## The density of crystals that contain rhodium and a search for a set value

Among 15 crystals that contain rhodium, we look for one with a density of 9.06 g/cm³, to within 0.30 g/cm³. Candidates are calculated one after another with PBE in GPAW. Each candidate comes with its mean atomic mass, which is already known:

| candidate | structure | mean atomic mass (u) |
|---|---|---|
| HfCoRh2Ir3As4 | Pm | 119.96 |
| HfRh3Ir3As4 | Amm2 | 123.96 |
| TiAlCoRh | P4mm | 59.17 |
| Al2NiRh | P4/mmm | 53.89 |
| RhIr | P4/mmm | 147.56 |
| RhRu5 | P-3m1 | 101.38 |
| MnRh2Si | Heusler | 72.21 |
| Li2ScVRh4 | R-3m | 65.18 |
| RhS2 | Pa-3 | 55.68 |
| Al3Rh2Ir | Cmmm | 79.83 |
| Rh2Ru3 | C2/m | 101.81 |
| LaRhGe3 | I4mm | 91.94 |
| Rh3Re | P6_3/mmc | 123.74 |
| Co9RhIr2 | P-62m | 84.81 |
| CoRh | P3m1 | 80.92 |

For crystals that contain rhodium, earlier results link mean atomic mass and density: where the mean atomic mass is higher, the density is mostly higher. This trend guides the choice.

We start with HfCoRh2Ir3As4 and obtain 12.83 g/cm³. The result is too high. With a lower mean atomic mass of 84.81 u, Co9RhIr2 is next and gives 11.64 g/cm³. The value exceeds the target. A crystal with a lower mean atomic mass is next, TiAlCoRh with 59.17 u, and it gives 7.30 g/cm³. A straight line through the last two points reaches the target at a mean atomic mass near 69.57 u. Closest among the rest is MnRh2Si, with 72.21 u, giving 8.88 g/cm³. The match is within the tolerance, so the search over crystals is complete.